# Which of the crystals that contain antimony has the wanted maximum zone-centre phonon frequency without LO shift?

Which of 13 crystals that contain antimony has a maximum zone-centre phonon frequency without LO shift of 126.0 cm⁻¹, within 10.0 cm⁻¹? We calculate the maximum zone-centre phonon frequency without LO shift for one candidate at a time with PET-OMat-S in UPET 0.3.1. For every candidate we already know the mean atomic mass, given in the following table.

| candidate | mean atomic mass (u) |
|---|---|
| GaSb2AsP2 (Imm2) | 75 |
| PrNi2Sb2 (I4/mmm) | 100 |
| Ga3InSb2As2 (P3m1) | 90 |
| Zn2Ni2SbAs (P4mm) | 74 |
| Al2Ga3Sb5 (R3m) | 87 |
| Al2GaSb2As (Imm2) | 74 |
| LaTi2SbO6 (R3) | 45 |
| NaFeSb2O6 (R3) | 42 |
| Ga2InSbN2 (I-4m2) | 67 |
| AgSnSb3 (Cm) | 118 |
| KMgSb (P4/nmm) | 62 |
| Mn2CoCuSb2 (R3m) | 79 |
| AlGa3Sb2P6 (P1) | 55 |

Previous results for crystals that contain antimony point to a simple trend, in which those with a higher mean atomic mass mostly have a lower maximum zone-centre phonon frequency without LO shift. The choice of candidates follows this trend.

PrNi2Sb2 goes first, with a maximum zone-centre phonon frequency without LO shift of 220.5 cm⁻¹.

Too high, so we move to a higher mean atomic mass and try AgSnSb3 (118 u). Its result is 126.3 cm⁻¹.

This crystal meets the target of 126.0 cm⁻¹ within the tolerance, which ends the search after two runs.